Tuning the lattice parameter a of La (bcc) by pressure

The lattice parameter a of La (bcc) should reach 4.2569 Å within 0.0100 Å. The pressure is varied to find the point. Method: MACE-MPA-0, program: MACE. The available settings are 0, 1, 2 and 4 GPa. No others can be run.

Starting point: 1 GPa. Result: 4.1980 Å.

Current value: too low. Since pressure usually shortens the lattice parameters, the search moves toward 0 GPa. The run at 0 GPa gives 4.2578 Å. This is within the tolerance. The search ends here.